We ask at which biaxial strain in the (0001) plane the volume per atom of TiVN2 (R-3m) reaches 9.117 Å³, within 0.010 Å³, and answer with PET-OMat-S calculations in UPET. Runs are available at -2.25, -1.5, -0.75 and 0 % and at no other setting, so the answer must be one of these.

We begin at −1.5 %, which gives 9.037 Å³. The value so far is too low. Since stretching a crystal usually gives it more volume, we move to −0.75 %, which gives 9.117 Å³. This is within the tolerance, so the search stops here.